Which of 14 crystals of the Cu3Au type has a lattice parameter a of 3.739 Å, within 0.050 Å? Candidates are calculated one after another with LDA in VASP 6.6.1.

Known values of mean atomic mass for all candidates are listed below.

| candidate | mean atomic mass (u) |
|---|---|
| AlCo3 | 51 |
| Cr3Ge | 57 |
| NbRh3 | 100 |
| CoNi3 | 59 |
| ScIn3 | 97 |
| Ce3Sn | 135 |
| LuIn3 | 130 |
| LaIn3 | 121 |
| Ce3In | 134 |
| TiRh3 | 89 |
| Ce3Al | 112 |
| VZn3 | 62 |
| ScAl3 | 31 |
| ScGa3 | 64 |

Among crystals of the Cu3Au type, a higher mean atomic mass has mostly gone with a larger lattice parameter a in earlier results, and the search uses this to choose.

Starting with LaIn3 gives 4.656 Å.

Too high a value calls for a lower mean atomic mass. The candidate AlCo3, with 51 u, is calculated next and gives 3.463 Å.

The last two points, taken on a straight line, suggest a mean atomic mass of about 67 u. The best remaining match is ScGa3, with 64 u, and its result is 3.999 Å.

Since the result exceeds the target, Cr3Ge follows, its mean atomic mass being lower at 57 u. The result is 3.585 Å.

On a straight line through the previous two results, the target falls at a mean atomic mass of about 60 u. Next is CoNi3 (59 u), giving 3.426 Å.

CoNi3 does not follow the rule of thumb: its result lies further from the target. The mean atomic mass is only part of the picture. With the result too low, VZn3 is chosen for its higher mean atomic mass of 62 u. It returns 3.722 Å.

With this result, the crystal sought has been found, and the search stops after six runs.